For Rh (fcc), we seek the strain along [001] under uniaxial stress giving a density of 12.547 g/cm³, with a tolerance of 0.006 g/cm³, from MEAM calculations carried out in LAMMPS 22 Jul 2025. Calculations are available only at -3, -2, -1 and 0 %.

The calculation at 0 %, the starting point, gives 12.457 g/cm³.

The value so far is too low. Since stretching a crystal usually lowers its density, the next run used -2 %, which gave 12.545 g/cm³. The target of 12.547 g/cm³ is thus met within the tolerance, and the search stops here.